# Finding the strain along [100] under uniaxial stress that gives Ga2InSb2P (Imm2) a chosen mean nearest-neighbour distance

This search uses SevenNet-0 in SevenNet to find the strain along [100] under uniaxial stress at which Ga2InSb2P (Imm2) reaches a mean nearest-neighbour distance of 2.5947 Å within 0.0007 Å. Only a fixed set of settings is available for the runs, namely 0, +0.8, +1.6 and +2.4 %.

We begin at 0 % and obtain 2.5898 Å.

The result so far is too low. Since stretching a crystal usually moves its atoms apart, the next setting should lie on the side that corrects this, so we ran +0.8 %, which gave 2.5944 Å.

This result meets the target within the tolerance, so we stopped the search at this point.